**Finding the strain along [001] under uniaxial stress at which Si7Ge (Pm) reaches a target transverse strain**

Our aim is to find the strain along [001] under uniaxial stress at which Si7Ge (Pm) has a transverse strain of -0.25 %, within 0.05 %. To this end we carry out a series of PET-MAD-S 1.6 calculations in UPET. The calculations, however, can be carried out only at -2.4, -1.2, +1.2 and +2.4 %, so any answer has to come from among these settings.

At -1.2 %, the first calculation gives a value of 0.25 %. To correct a value that is too high, we use the fact that a crystal that is stretched in one direction usually shrinks across it. It points to +1.2 % as the next setting, for which we find -0.25 %. Since this is within the tolerance of the target, the search ends at this point.